We look for the biaxial strain in the (100) plane at which SiGe7 (Pmm2) has a density of 4.602 g/cm³. A deviation of up to 0.020 g/cm³ is accepted. Each run is a PBE calculation with VASP. Only the settings -3, -1.5, 0, +1.5 and +3 % are available for runs.

We start at 0 %. The result is 4.713 g/cm³.

The last result is too high. The relevant physics is that stretching a crystal usually lowers its density. +3 % lies on the side this suggests. Its result is 4.502 g/cm³.

A straight line through the last two points hits the target near +1.6 %. Running at +1.5 %, the closest setting, gives 4.605 g/cm³.

That is close enough to 4.602 g/cm³. We stop after three runs.